Screening crystals of space group C2/m for a chosen volume per atom

Which of 9 crystals of space group C2/m has a volume per atom of 10.90 Å³, within 0.30 Å³? We answer this one candidate at a time. Each calculation uses PBE+U in VASP. For every candidate, the mean atomic mass is already known. It is listed below.

| candidate | mean atomic mass (u) |
|---|---|
| Mn2CoCu3O6 | 37.95 |
| YCr3Fe4O12 | 33.01 |
| RbFe2Ag7O6 | 65.52 |
| K2Ta4V2O13 | 52.95 |
| KMnMo2O8 | 34.49 |
| CrFe3Ag4O8 | 48.69 |
| BaMn2FeO6 | 39.90 |
| Gd3FeCo | 117.31 |
| FeReO4 | 51.01 |

We limit the rule to crystals of space group C2/m. For these, earlier results show that a higher mean atomic mass mostly means a larger volume per atom. The next candidate is chosen accordingly.

1. First candidate: RbFe2Ag7O6, with a volume per atom of 16.59 Å³.
2. This is too high. So a crystal with a lower mean atomic mass comes next. That is YCr3Fe4O12, with a mean atomic mass of 33.01 u. It gives 10.65 Å³.

This crystal is the one we were looking for. The search ends.